In this part I wanted to find out which of 9 crystals that contain lithium has a formation energy of -1.007 eV/atom, within 0.070 eV/atom. I calculated the formation energy for one candidate at a time with SevenNet-0 in SevenNet.

I started from earlier calculations of the volume per atom, which I collected for all candidates in this table:

| candidate | structure | volume per atom (Å³) |
|---|---|---|
| Li2ZnSnS4 | I-4 | 21.869 |
| Li2ZrO3 | C2/c | 10.475 |
| LiBiI4 | Imma | 41.535 |
| Li3ClO | Pm-3m | 11.893 |
| LiPd2BiO4 | P4/nmm | 13.539 |
| Li3CuF6 | P2_1/c | 10.028 |
| LiYTi2O6 | Pmn2_1 | 11.131 |
| Li3AlGa2S6 | C2/m | 16.586 |
| Li3Al2Bi2 | C2/m | 23.455 |

I chose the next candidate based on earlier results for crystals that contain lithium, where a larger volume per atom usually comes with a higher formation energy.

The search started with Li3ClO, whose formation energy turned out to be -1.831 eV/atom. Since the result was below the target, I moved to a larger volume per atom and tried Li2ZnSnS4 (21.869 Å³), which gave -0.906 eV/atom. Because the result was too high, I looked for a smaller volume per atom and chose Li3AlGa2S6 at 16.586 Å³. I got -0.993 eV/atom. I took this crystal as the answer, having made three runs.